# Finding the strain along [1-100] under uniaxial stress that gives GaN (wurtzite) a chosen maximum zone-centre phonon frequency without LO shift

The aim here is to find the strain along [1-100] under uniaxial stress at which the maximum zone-centre phonon frequency without LO shift of GaN (wurtzite) reaches 677 cm⁻¹, to within 1 cm⁻¹. This was done with calculations using PBEsol in VASP. It should be said that runs could only be carried out at -2.4, -1.2, 0, +1.2 and +2.4 %, and no intermediate settings were considered.

Starting at -2.4 % gives a value of 684 cm⁻¹. The first run used the setting at one end of the available range, and the value it gave was too high. This meant that only the settings on one side of it were left to try, so the next run used 0 %, which gave 677 cm⁻¹. This lies close enough to the target of 677 cm⁻¹, and the search was therefore stopped after two runs.